Determining the share of As replaced by Sb that yields a target bulk modulus in AlAs (NiAs type)

For AlAs (NiAs type), the share of As replaced by Sb is to be found at which the bulk modulus equals 57.4 GPa within 1.0 GPa. To this end, a series of calculations is performed in MACE with MACE-MPA-0. Runs were possible at 0, 33.3, 66.7, 83.3 and 100 % only, and the discussion below is confined to these settings.

As a starting point, the calculation at 100 % gives 51.2 GPa.

The value obtained at the extreme setting used first is too low. This leaves only the settings on one side to be examined, beginning with 83.3 %, for which the calculation gives 54.7 GPa.

From the last two runs, a linear estimate gives about 70 %. Of the available settings, 66.7 % lies closest, and it yields 57.4 GPa.

The result agrees with the target of 57.4 GPa to within the tolerance, so no further runs are required.